Calculations with B3LYP in VASP are used to find the biaxial strain in the (10-10) plane at which the band gap of TiO2 (P6_222) is 5.038 eV, within 0.007 eV. The calculations were performed on structures relaxed beforehand with PBE. Within the present scheme, calculations are possible exclusively at -2, -1, 0, +1 and +2 %.

The first run, at 0 %, gives 5.122 eV. This is too high, and a single run does not show in which direction to move. A second run is therefore made at −1 %, giving 5.150 eV. A straight line through the last two runs reaches the target at about +3.0 %. The nearest available setting, +2 %, gives 5.037 eV. The target, 5.038 eV, is thus reached within the tolerance after three runs.